Target: lattice parameter c of ScSbTeSe2 (R3m) equal to 28.2504 Å within 0.0300 Å, varying share of Sb replaced by As. Method LDA, code CP2K. The setting can only take the values 0, 25, 50, 75 and 100 %.

At 50 % the result is 28.0755 Å. Below the target, and one run cannot tell which way to move. At 0 %: 28.4052 Å. Fitting a line through the last two results puts the target near 23 %. I ran the nearest setting, 25 %: 28.2494 Å. The target was 28.2504 Å, and this result is within the tolerance, which ends the search.